**Worked problem: a target formation energy among crystals that contain silicon**

The task is to find, among 11 crystals that contain silicon, one with a formation energy of -1.8240 eV/atom within 0.0800 eV/atom. Each candidate is calculated in turn with PBEsol in GPAW. For each candidate, earlier calculations provide the volume per atom:

| candidate | structure | volume per atom (Å³) |
|---|---|---|
| WSiSn | Cm | 16.31 |
| SiGeSn2O8 | Pmmm | 10.48 |
| TaWSi3Ge | Amm2 | 14.28 |
| HfTiSiSnO8 | Pmmm | 10.90 |
| Hf3Co4Ni2Si6 | F222 | 13.14 |
| VCo2Si | Heusler | 11.08 |
| VNi2Si | Heusler | 11.28 |
| HfTaSi4 | C2/m | 15.35 |
| Si5Ge6Sn | Pmm2 | 22.46 |
| Si2Ge3Sn | C222_1 | 23.50 |
| TiPtSiGe | P2_1 | 15.70 |

Guide for the choice: in earlier results for crystals that contain silicon, the formation energy is mostly higher where the volume per atom is larger.

For HfTaSi4, the first candidate, the calculation gives -0.4975 eV/atom. Above the target: a smaller volume per atom is needed, and SiGeSn2O8, at 10.48 Å³, gives -1.8550 eV/atom. This is the crystal that was looked for, so the search ends here.